This section searches 11 crystals of three elements for an effective hole mass of 0.25 mₑ ± 0.04 mₑ. Calculations use PBEsol in VASP 6.6.1, one candidate at a time. Values of the band gap, known from earlier calculations, are:

| candidate | band gap (eV) |
|---|---|
| TiSi4C5 (P3m1) | 1.029 |
| Cd3HgS4 (Cm) | 0.604 |
| ScAlO3 (R-3c) | 3.957 |
| Na2PtS2 (Immm) | 0.607 |
| B2SeC (I-42d) | 0.571 |
| Sc2TeS2 (Immm) | 0.482 |
| Sr3Zr2O7 (I4/mmm) | 3.166 |
| PbTiO3 (I4/m) | 2.175 |
| InBiO3 (C2/m) | 1.591 |
| ZnSiN2 (R-3m) | 2.226 |
| Ba3La2S6 (I4/mmm) | 2.069 |

Earlier results for crystals of three elements show that those with a larger band gap mostly have a larger effective hole mass. This guides the choice of candidates. The search starts with Ba3La2S6, which gives 0.71 mₑ. This is too high, so a crystal with a smaller band gap is next: Na2PtS2, with 0.607 eV. It gives 1.09 mₑ. With Na2PtS2, the search moved away from the target, showing that band gap is not all that counts. Since the value is above the target, Sc2TeS2 is chosen for its smaller band gap (0.482 eV). Result: 0.25 mₑ. Search complete: this crystal meets 0.25 mₑ.